Goal: a minimum direct gap of 3.526 eV for Mg4TeSe3 (R3m), within 0.040 eV, by varying the thickness of a film with (11-20) faces. All runs use SCAN in VASP. The structures were relaxed beforehand with PBE. Only the settings 4.3, 6.5, 8.7 and 10.8 Å are available for runs.

At 6.5 Å, the first calculation gives 2.852 eV. This is too low, and one run does not show which way to go, so a second run is made at 10.8 Å. It gives 2.684 eV.

Since the last step led away from the target, the search turns to 4.3 Å, which gives 3.501 eV. This meets the target 3.526 eV within the tolerance. The search ends here, after three runs.